### Finding the share of Ge replaced by Si that gives PdPtGe2 (Pmc2_1) a chosen mean nearest-neighbour distance

Calculations with PBEsol in GPAW 26.7.0 determine the share of Ge replaced by Si that brings the mean nearest-neighbour distance of PdPtGe2 (Pmc2_1) to 2.4749 Å within 0.0040 Å. Calculations can be run at 0, 25, 50, 75 and 100 % and at no other settings.

At 75 % the value is 2.4430 Å.

Too low. One run does not show which way to go, so a second run at 25 %: 2.4644 Å.

A straight line through the last two runs reaches the target at about 0 %. The nearest available setting, 0 %, gives 2.4852 Å.

No setting meets the target of 2.4749 Å. The neighbouring settings 0 % and 25 % bracket it, but neither is within tolerance. Closest is 0 % with 2.4852 Å. A linear interpolation reaches the target at about 12 %.